At which share of As replaced by Sb does Al5GaAs6 (Pmm2) reach a lattice parameter a of 4.33 Å, within 0.01 Å? We determine this by r2SCAN calculations with VASP 6.6.1. The runs can only be carried out at the following settings: 0, 33.3, 66.7, 83.3 and 100 %.

The starting point is 66.7 %, with a result of 4.25 Å. The result lies below the target. Since one run gives no direction, we probe at 83.3 % and get 4.31 Å. The last step went the right way but not far enough. We go further, to 100 %, and obtain 4.37 Å. Between 83.3 % and 100 % there is no further setting to try. Their results bracket the target of 4.33 Å, but neither lies within the tolerance, so the search stops here. We report 83.3 % as the closest, with 4.31 Å, and note that a linear interpolation places the target at about 89 %.